Among 13 crystals that contain phosphorus, which reaches an electronic permittivity of 2.302 to within 0.300? Calculations with VASP at the PBEsol level, one crystal at a time, decide it. The band gap of each candidate is known from earlier calculations and listed below.

| candidate | structure | band gap (eV) |
|---|---|---|
| Mg2GeSnP4 | I-4 | 1.48 |
| GaBP2 | Cm | 0.82 |
| Sr2InPO6 | Fm-3m | 1.40 |
| AlGa2AsP2 | Cm | 1.35 |
| GaPO4 | I-4 | 4.80 |
| KPTeH2O3 | Cm | 2.94 |
| Y2AsPO8 | I-4m2 | 4.22 |
| ZnGaPS | R3m | 1.76 |
| Na3PN2O6 | Imm2 | 2.33 |
| LuScP2O8 | I-4m2 | 4.46 |
| Al6As5P | Cm | 1.32 |
| Ag5PS4Cl2 | Amm2 | 1.37 |
| Li2PNO2 | Cmc2_1 | 5.73 |

Following earlier results for crystals that contain phosphorus, in which a larger band gap mostly came with a lower electronic permittivity, the choice is made accordingly.

We start with LuScP2O8, which gives 3.631.

Above the target, hence GaPO4 next, whose band gap of 4.80 eV is larger. Result: 2.461.

The target, 2.302, is met within tolerance, so the search ends with this crystal after two runs.